**Finding the pressure that sets the band gap of YScAlN3 (Imm2)**

Which pressure gives YScAlN3 (Imm2) a band gap of 0.441 eV, within 0.006 eV? Runs with PBEsol in Quantum ESPRESSO are used to find it. Runs are available only at 0, 4, 8 and 12 GPa.

The search starts at 0 GPa. The result is 0.484 eV.

The starting setting was the most extreme one available. Its value exceeded the target. Settings on the far side do not exist, so the search moved the other way. With 8 GPa, the value is 0.401 eV.

A straight line through the last two results meets the target near 4.1 GPa. The run at 4 GPa gives 0.442 eV.

No further runs are needed. The tolerance is met.